The task: find the biaxial strain in the (10-10) plane at which Si4GeSnC4 (P3m1) has a mean nearest-neighbour distance of 1.9457 Å, to within 0.0020 Å. Each run is a GFN1-xTB calculation in tblite 0.8.0. The choice is limited to -2, -1, 0, +1 and +2 %, the only settings at which runs can be made.

Start with +2 %: the result is 1.9832 Å. So far the result is too high. We know that stretching a crystal usually moves its atoms apart, so we move to 0 % and get 1.9668 Å. Draw a straight line through the last two results: it hits the target near -2.6 %. The nearest setting we can use is -2 %, and it gives 1.9468 Å. That is close enough to 1.9457 Å, so we stop.